### Searching among crystals that contain carbon for a set value of minimum optical phonon frequency

The goal is to find, among 11 crystals that contain carbon, a crystal with a minimum optical phonon frequency of 31.90 cm⁻¹. A deviation of 5.00 cm⁻¹ is accepted. The minimum optical phonon frequency of each candidate is computed separately with PBEsol in VASP 6.6.1. Earlier calculations provide one volume per atom per candidate. The table lists these values.

\begin{tabular}{lrr}
\hline
candidate & structure & volume per atom (Å³) \\
\hline
ZnAlC & half-Heusler & 12.03 \\
Ge3C5 & P-43m & 10.10 \\
YB2C2 & P4/mbm & 9.97 \\
CuBC4N4 & P-43m & 15.52 \\
TaVC & P3m1 & 12.19 \\
VMoC & P3m1 & 11.44 \\
Sr2SiCN4 & C2/m & 17.68 \\
TiCrCN & R3m & 8.96 \\
MgGeCS & Pmm2 & 16.65 \\
SrAl2C2 & P-3m1 & 13.98 \\
KIn2TlC2 & P-6m2 & 21.20 \\
\hline
\end{tabular}

Within crystals that contain carbon, the volumes per atom and minimum optical phonon frequencies from earlier results mostly move in opposite directions. A larger volume per atom thus points to a lower minimum optical phonon frequency. This guides which candidate is tried next. First, TiCrCN is calculated. The result is 187.80 cm⁻¹. This is too high. A crystal with a larger volume per atom is next: Sr2SiCN4, with 17.68 Å³. It gives 104.09 cm⁻¹. The result exceeds the target. So we choose KIn2TlC2, whose volume per atom is larger at 21.20 Å³. Its result is 33.23 cm⁻¹. This crystal fulfils the target of 31.90 cm⁻¹. The search is complete.